The task is to find, among 11 crystals that contain calcium, one whose minimum direct gap is 2.08 eV to within 0.20 eV. Each candidate is calculated in turn with PBEsol in Quantum ESPRESSO 7.5. A relaxation with PBE preceded these calculations and provided the crystal structures. The mean atomic mass is already known for every candidate, as listed below.

| candidate | structure | mean atomic mass (u) |
|---|---|---|
| SrCa2Zr3O9 | P4/mmm | 39 |
| SrCaTeS | R3m | 72 |
| CaCdF4 | R-3m | 38 |
| CaZrAl2O6 | R32 | 28 |
| CaZr2PbO6 | P4/mmm | 53 |
| Sr2CaMoO6 | Fm-3m | 41 |
| BaCaTi2O6 | Amm2 | 37 |
| Ca2Mg4Bi3Sb | Cm | 93 |
| Ca2ZrTiO6 | P4mm | 32 |
| CaSc2HfO6 | R3 | 40 |
| CaZn2As2 | P-3m1 | 64 |

We can be guided by a trend seen before in crystals that contain calcium: those with a higher mean atomic mass mostly have a smaller minimum direct gap. A calculation for CaZrAl2O6 comes first and yields 3.68 eV. The result is above the target. The next candidate should have a higher mean atomic mass, so we take CaZr2PbO6 (53 u) and obtain 2.82 eV. The linear estimate from the last two results is a mean atomic mass of about 75 u. We take SrCaTeS, whose mean atomic mass of 72 u is nearest, and obtain 2.19 eV. Since this crystal meets the target, the search is finished after three runs.